To identify which of 13 bromine-doped crystals reaches a substitution energy of 1.4 eV within 0.3 eV, the substitution energy is calculated candidate by candidate with r2SCAN+rVV10 as implemented in the unnamed plane-wave code. The distance to the site's neighbours of each candidate, known from earlier calculations, is listed in the following table.

```
candidate,crystal structure,defect,mean distance to neighbours (Å)
SiS2,CdI2 type,"Br-doped, cell of 54 atoms",2.63
Sn2SeS,Pmn2_1,"Br-doped, cell of 32 atoms",3.01
GeAs2Te4,R-3m,"Br-doped, cell of 28 atoms",3.05
LiNbO2,P6_3/mmc,"Br-doped, cell of 32 atoms",2.97
Pt2Sn3S10,C2/m,"Br-doped, cell of 45 atoms",2.84
WMoS4,P-3m1,"Br-doped, cell of 48 atoms",2.65
Mo4Te4Se3S,P3m1,"Br-doped, cell of 36 atoms",2.61
SnO,P4/nmm,"Br-doped, cell of 32 atoms",2.91
Bi3Se4,R-3m,"Br-doped, cell of 28 atoms",3.18
GeNi2O4,spinel,"Br-doped, cell of 28 atoms",2.37
GeSnBi4Te8,C2/m,"Br-doped, cell of 28 atoms",3.10
V2Se,P4/nmm,"Br-doped, cell of 24 atoms",2.63
SrTiO3,cubic perovskite,"Br-doped, cell of 40 atoms",2.32
```

Earlier results indicate that, within bromine-doped crystals, the substitution energy mostly falls as the distance to the site's neighbours rises: those with a larger distance to the site's neighbours have a lower substitution energy. The search was directed on this basis.

The search is begun with Br-doped GeNi2O4, giving 5.0 eV. To lower the result, a crystal with a larger distance to the site's neighbours is selected: Br-doped Pt2Sn3S10 (2.84 Å). Its calculation yields 0.5 eV. A straight-line estimate through the latest two results gives a distance to the site's neighbours of about 2.75 Å. Of the candidates not yet calculated, Br-doped WMoS4 lies nearest, at 2.65 Å, and yields 2.0 eV. After three runs, the search was concluded without a match. A distance to the site's neighbours between 2.65 Å and 2.84 Å is indicated for the sought crystal by the guiding rule and the data collected, but no untried candidate lies within that range. The nearest result was that of Br-doped WMoS4, 2.0 eV.